The task is to find, among 11 crystals with the Heusler structure, a crystal whose Sommerfeld coefficient is 1.6 mJ/(K²·mol of atoms) within 0.1 mJ/(K²·mol of atoms). The calculations use PBEsol+DMFT in w2dynamics. They are done one candidate at a time. These calculations use structures that were relaxed with r2SCAN. DMFT describes the paramagnet at 600 K.

The maximum instantaneous d-shell moment of every candidate is known from earlier calculations. Here they are.

```
candidate,max. instantaneous moment of a d shell (μB)
TaAlNi2,1.0
AlGaRu2,1.4
Al2NiRh,1.1
InCuPd2,0.6
Al2NiCu,0.9
LiPd2Sn,0.6
TiTaRu2,1.6
TaNbW2,1.7
Al2RhIr,1.1
TaInRu2,1.5
NbCo2Pt,1.8
```

Among crystals with the Heusler structure, a larger maximum instantaneous d-shell moment mostly goes with a larger Sommerfeld coefficient. Earlier results show this. It guides which candidate to try next.

The search begins with Al2RhIr, which gives 0.9 mJ/(K²·mol of atoms). Too low. The next choice is TaInRu2, whose maximum instantaneous d-shell moment is larger, at 1.5 μB. Its result is 0.2 mJ/(K²·mol of atoms). This goes against the rule of thumb: TaInRu2 lies further from the target. The maximum instantaneous d-shell moment alone does not decide the outcome. We go on. We are below the target. We pick a crystal with a larger maximum instantaneous d-shell moment. That is TaNbW2, with 1.7 μB, and it gives 1.6 mJ/(K²·mol of atoms). This crystal is the one sought. The search took three runs.